Finding the pressure that gives AlIn2Cu3O6 (C2/m) a wanted band gap

For AlIn2Cu3O6 (C2/m), we look for the pressure that brings the band gap to 0.88 eV, within 0.01 eV. Each setting is calculated with AM05, using SIESTA 5.4.2. The available settings are 0, 3, 6 and 12 GPa. Runs at other values are not possible.

A first calculation at 3 GPa gives 0.69 eV.

The value is below the target. With a single point the direction is not yet known, so we try 0 GPa next and get 0.60 eV.

From the last two results, a straight line meets the target at roughly 9.3 GPa. The run at 12 GPa, the closest available, gives 0.88 eV.

Since this lies within the tolerance, the setting is accepted and the search ends.